**Finding the thickness of a film with (001) faces at which BaCl2 (Pnma) reaches a set band gap**

Question: which thickness of a film with (001) faces gives BaCl2 (Pnma) a band gap of 6.354 eV, within 0.030 eV? It is answered by runs with r2SCAN in VASP 6.6.1. Only the following settings are available: 4.7, 9.4, 14 and 18.7 Å.

A first calculation at 14 Å yields 5.802 eV.

Since the value is too low and a single run gives no direction, a second run follows at 4.7 Å, with 6.362 eV. Since this lies within the tolerance of the target value, no further runs are needed.